Matching the volume per atom of LaGaO3 (R-3c) to a target value through the share of Ga replaced by Al

Calculations with PBEsol in Quantum ESPRESSO are used to find the share of Ga replaced by Al at which LaGaO3 (R-3c) has a volume per atom of 11.72 Å³, to within 0.04 Å³. No settings other than 0, 25, 50, 75 and 100 % were considered in the runs.

A first run at 50 % gives 11.26 Å³.

With the value too low and only one run available, the direction is unknown. A second run is therefore made at 0 %, giving 11.71 Å³.

The target of 11.72 Å³ is met within the tolerance, and the search is stopped.